Which of 9 films that contain magnesium reaches a surface energy of 0.950 J/m², within 0.030 J/m²? To answer this, the surface energy is computed with LDA in VASP 6.6.1 for one candidate at a time. As a starting point, the workflow draws on earlier calculations of the mean nearest-neighbour distance, listed here for every candidate.

| candidate | crystal structure | film | mean nearest-neighbour distance (Å) |
|---|---|---|---|
| MgSe(001) | rock salt | 10.9 Å | 2.645 |
| MgZn3O4(11-20) | P3m1 | 6.4 Å | 1.885 |
| Mg4CdO5(010) | Immm | 4.3 Å | 2.103 |
| Mg3Zn2O5(100) | C2/m | 8.6 Å | 1.963 |
| MgZn2CdO4(11-20) | P3m1 | 6.5 Å | 1.918 |
| Mg4SiGe(101) | P4/mmm | 14.5 Å | 2.691 |
| MgZn2S3(010) | Cc | 5.7 Å | 2.265 |
| Mg3Sn(0001) | P6_3/mmc | 12.8 Å | 3.060 |
| MgZn2O3(11-20) | P3m1 | 4.8 Å | 1.869 |

The choice is guided by earlier results for films that contain magnesium, where the surface energy is mostly lower when the mean nearest-neighbour distance is larger.

Beginning with MgSe(001), the workflow obtains a surface energy of 0.463 J/m².

Since the result lies below the target, a crystal with a smaller mean nearest-neighbour distance is taken next: MgZn2S3(010), at 2.265 Å, which gives 0.715 J/m².

From the last two points, a linear estimate suggests a mean nearest-neighbour distance of roughly 1.911 Å. The candidate nearest to this is MgZn2CdO4(11-20), with 1.918 Å, and its result is 1.139 J/m².

A linear estimate based on the last two results points to a mean nearest-neighbour distance of about 2.073 Å, so Mg4CdO5(010), whose mean nearest-neighbour distance of 2.103 Å is nearest among those left, is calculated next. It gives 0.958 J/m².

The result matches the target of 0.950 J/m² within the tolerance, so the search stops with this crystal.